The aim is to find, among 12 crystals that contain ruthenium, one with a formation energy of −1.929 eV/atom (tolerance 0.080 eV/atom). Each candidate is calculated in turn with PBE+U in VASP. For guidance, the known mean atomic mass of every candidate is listed below.

| candidate | mean atomic mass (u) |
|---|---|
| Eu2RhRuGe2 (Pmc2_1) | 108.9 |
| Gd5Ga2Ru3 (I2_13) | 122.9 |
| EuRu4Sb12 (Im-3) | 118.7 |
| GdRu4B4 (P4_2/n) | 67.2 |
| Gd2Mn3Ru (Ama2) | 96.7 |
| CrRuO4 (Pc) | 36.2 |
| LiGd2RuO6 (P2_1/c) | 51.9 |
| Eu2RuSi3 (P6/mmm) | 81.5 |
| Eu3Ru2Ge3 (Cmcm) | 109.5 |
| Ba2FeRuO6 (P-3m1) | 52.8 |
| FeRuO2F2 (C2/c) | 37.8 |
| Eu10Hg3Ru (P6_3/mmc) | 158.7 |

Earlier results for crystals that contain ruthenium show that those with a higher mean atomic mass mostly have a higher formation energy. That guides the choice here.

Eu3Ru2Ge3 first: −0.445 eV/atom. Above target, so the next candidate has a lower mean atomic mass: LiGd2RuO6 at 51.9 u. It gives −2.847 eV/atom. A straight line through the last two results puts the target at a mean atomic mass of about 73.9 u. The closest remaining candidate is GdRu4B4 (67.2 u), which gives −0.457 eV/atom. Linear estimate from the last two points: mean atomic mass about 57.8 u. Nearest candidate left: Ba2FeRuO6 at 52.8 u. Result: −2.328 eV/atom. Nothing found. Going by the data collected and the rule the search follows, the window for mean atomic mass is 52.8 u to 67.2 u, and no remaining candidate sits inside it. The nearest value came from Ba2FeRuO6: −2.328 eV/atom.